The band gap of Cd5Te4Se (I-4) should reach 0.554 eV, within 0.006 eV. The strain along [110] under uniaxial stress needed for this is found from LDA calculations in SIESTA. Calculations are available only at the following settings: 0, +1.5, +3 and +4.5 %.

The first run, at +4.5 %, gives 0.515 eV. Because the first setting lay at the limit of the range and the value came out too low, only one side is left to search. The run at +3 % gives 0.558 eV. With this value inside the tolerance, the search is complete after two runs.